This search looks for the pressure that gives SiGe5N8 (Pm) a lattice parameter a of 7.9321 Å, within 0.0100 Å. All runs use PBE in GPAW 26.7.0. Only a fixed set of settings is available for runs, namely 0, 5, 10 and 20 GPa.

Starting at 0 GPa, we get 8.0677 Å. The value so far is too high. Since pressure usually shortens the lattice parameters, the next setting to try is 10 GPa, and it gives 7.9295 Å. The target of 7.9321 Å is met within the tolerance, and the search ends here. Interpolated between the runs, exactly 7.9321 Å falls at about 9.81 GPa.